Here is how I found the biaxial strain in the (0001) plane at which Al3In4As4P3 (R3m) has a density of 4.47 g/cm³, to within 0.01 g/cm³. All runs were done with GFN1-xTB in tblite. Bear in mind that the calculations can be set up at -1, -0.5, 0, +0.5 and +1 % and at no other settings.

I started at 0 % and got 4.53 g/cm³. Since the value was too high and stretching a crystal usually lowers its density, the sensible next step was +0.5 %. It gave 4.50 g/cm³. The last two runs, joined by a straight line, point to about +1.00 %. I ran the nearest setting available, +1 %, which came out at 4.47 g/cm³. Since this lies within the tolerance, the search was complete after three runs.